# Tuning the mean nearest-neighbour distance of Bi3Te2Se (P3m1) by biaxial strain in the (0001) plane

The question considered here is the biaxial strain in the (0001) plane at which Bi3Te2Se (P3m1) attains a mean nearest-neighbour distance of 3.013 Å, with a tolerance of 0.001 Å. Calculations with PET-MAD-S 1.6+D3(BJ), carried out in UPET, are used to answer it. Calculations are available only at -2.4, -1.6, -0.8 and 0 %.

The first run, at 0 %, gives 3.025 Å.

So far the result is too high. It is known that stretching a crystal usually moves its atoms apart. The search therefore moves to -1.6 %, and the result there is 3.013 Å. The result meets the target of 3.013 Å within the tolerance, so the search stops after two runs.